Calculations with GFN1-xTB in tblite are used to locate the biaxial strain in the (0001) plane at which the volume per atom of SiGe2Sn (P31m) reaches 26.18 Å³ to within 0.10 Å³. Runs are limited to -3, -1.5, 0, +1.5 and +3 %, and no intermediate settings are available.

We begin at -1.5 %, which gives 25.15 Å³. So far the value is too low. It is known that stretching a crystal usually gives it more volume. The search therefore moves to +1.5 %, which gives 26.14 Å³. The result is within the tolerance of the target value, so no further runs are needed.